Dependence of the Young's modulus of NbCoGe (half-Heusler) on share of Ge replaced by Si

The question is at which share of Ge replaced by Si the Young's modulus of NbCoGe (half-Heusler) reaches 302.7 GPa, within 1.0 GPa. Calculations with HSE06 in VASP answer it. Calculations are available only at 0, 25, 50, 75 and 100 %, so the answer must be chosen from these settings.

In the first run, at 100 %, the value obtained is 313.6 GPa. The value from the first run, made at a limiting setting, exceeds the target. The search therefore continues on the only side left, where 50 % gives 303.3 GPa. This meets the target of 302.7 GPa within the tolerance, and no further runs are needed.